We calculate the band gap of 10 crystals that contain aluminium one after the other with PBE in PySCF 2.15.1, until a value lies within 0.1 eV of 2.0 eV. Lattice parameters and atomic positions were fixed at the values from an LDA relaxation. Already available is the mean atomic mass of every candidate, as shown below.

```
candidate           mean atomic mass (u)
Al3In2As5 (R3m)                    68.52
TaAlPb2O6 (P4/mmm)                 71.83
Al4CuRu (Cmmm)                     45.42
Al3AsP2 (P3m1)                     36.30
GaAlSb2 (P3m1)                     85.06
AlGaIn6N8 (P3m1)                   56.11
AlGa2P3 (P3m1)                     43.23
Al3InN4 (Pm-3m)                    31.47
Al3SbP2 (P3m1)                     44.11
AlPb2BiO6 (P4/mmm)                 74.64
```

Among crystals that contain aluminium, a higher mean atomic mass has mostly gone with a smaller band gap in earlier results, and the search uses this as a guide.

1. For TaAlPb2O6, the first candidate, the band gap comes out at 1.3 eV.
2. The result falls short of the target. Moving to a lower mean atomic mass, we take Al4CuRu (45.42 u), which gives 0.0 eV.
3. The result for Al4CuRu departs from the expected trend, which shows that the mean atomic mass is only a rough guide. The search proceeds. Since the value is below the target, the next candidate has a lower mean atomic mass: Al3InN4 at 31.47 u, giving 2.0 eV.

This is the crystal the search was looking for.